At which share of S replaced by Se does Sb2As2Te3S3 (C2/m) reach a density of 6.057 g/cm³, within 0.030 g/cm³? This is answered with PET-OMat-S+D3(BJ) calculations in UPET. Only the settings 0, 33.3, 66.7, 83.3 and 100 % are available for calculation.

The search starts at 0 %, which gives 5.616 g/cm³.

At the starting setting, which lies at one end of the range, the value came out too low. All remaining candidates lie on one side of this setting. Of these, 66.7 % was run next. Its result is 6.054 g/cm³. The target is met within the tolerance. The search ends with this run.